For CaSb2O6 (P-31m), the aim was to find the strain along [1-100] under uniaxial stress at which the band gap came to 4.640 eV, to within 0.008 eV. This was done by calculations with HSE06@PBE, using GPAW 26.7.0. Relaxation of the crystal structures had been carried out earlier, with PBEsol. No settings other than 0, +0.75, +1.5 and +2.25 % could be used for the runs.

The value obtained in the first run, at +0.75 %, was 4.592 eV.

As the result lay below the target and the direction was not yet known, a second run was made at +2.25 %. This gave 4.481 eV.

The last two runs, joined by a straight line, pointed to about +0.10 %. The next run was therefore made at 0 %, the nearest setting available, and gave 4.643 eV.

The result was therefore close enough to the target of 4.640 eV, and no further runs were made.